Target lattice parameter c of Ti3SbO2 (P-3m1) via control of pressure

This search determines the pressure that brings the lattice parameter c of Ti3SbO2 (P-3m1) to 9.2836 Å, within 0.0100 Å. Calculations use SOGGA11 and are performed in VASP 6.6.1. Runs are available only at the following settings: 0, 3, 6, 9 and 12 GPa.

Run 1, at 9 GPa: 9.2443 Å.

As pressure usually shortens the lattice parameters, a value that is too low indicates on which side to continue. The next run uses 3 GPa and yields 9.3392 Å.

The last two results, joined by a straight line, put the target near 6.5 GPa. The run is made at 6 GPa, the closest available setting, and gives 9.2885 Å.

This value lies within the tolerance around the target of 9.2836 Å, so the search stops here.